This search looks for the biaxial strain in the (100) plane that gives ZrSnPb2O6 (Amm2) a minimum direct gap of 2.50 eV ± 0.02 eV. The runs are made with LDA in CP2K. Before these calculations, all crystal structures had been relaxed with r2SCAN. The available settings are limited to -3, -2, -1 and 0 %.

At 0 %, the first calculation gives 2.08 eV. The first run used an end setting. Its result is too low. So the remaining candidates all lie on one side. The run at -1 % comes next. It yields 2.21 eV. Joined by a straight line, the last two runs reach the target at about -3.2 %. So the next run is at -3 %, the nearest setting available. It gives 2.51 eV. This meets the target of 2.50 eV. The search took three runs.